Using r2SCAN+D3(BJ) in VASP, we search for the share of As replaced by P at which the volume per atom of As (R-3m) equals 15.593 Å³ to within 0.300 Å³. We should keep in mind that runs are possible only at 0, 25, 50, 75 and 100 %.

The first run, at 50 %, gives 18.740 Å³.

We are above the target and need a second point to see which way to go. At 0 % the calculation gives 21.531 Å³.

Since the last step took us away from the target, we try 75 %, on the opposite side, where the calculation gives 17.596 Å³.

Since the last step helped but did not reach the target, we go further, to 100 %, where the calculation gives 15.444 Å³.

Since this is within the tolerance of the target, the search ends at this point.